**CuAg7O4 (R-3m): strain normal to the plane controlled by biaxial strain in the (10-10) plane**

Target: a strain normal to the plane of 3.4 % ± 0.3 % for CuAg7O4 (R-3m). Setting varied: biaxial strain in the (10-10) plane. Method: PBE, run in VASP 6.6.1. Runs are possible only at the following settings: -2, -1, +1 and +2 %.

First run: -1 %, giving 1.7 %. So far the value is too low, and a crystal that is stretched in a plane usually gets thinner across it. Hence the next run uses -2 %. Result: 3.4 %. This matches the target of 3.4 % within the tolerance, so the search ends after two runs.